Our aim is to tune the biaxial strain in the (100) plane until the strain normal to the plane of Sr3CdFe2O6 (C2/m) equals -0.65 % within 0.10 %, with every step computed using PET-OMat-S in UPET. In answering it, we can draw only on calculations at -1.6, -0.8, +0.8 and +1.6 %, the settings at which runs are possible.

Starting at +1.6 %, we obtain -1.29 %. The result up to this point is too low. It is known that a crystal that is stretched in a plane usually gets thinner across it, so the setting has to be shifted accordingly, and with -0.8 % the calculation gives 0.75 %. From the last two points, a straight line hits the target at about +0.85 %. Running at +0.8 %, as close as the settings allow, yields -0.65 %. Since this is within the tolerance, no further runs are needed, and the search ends after three runs.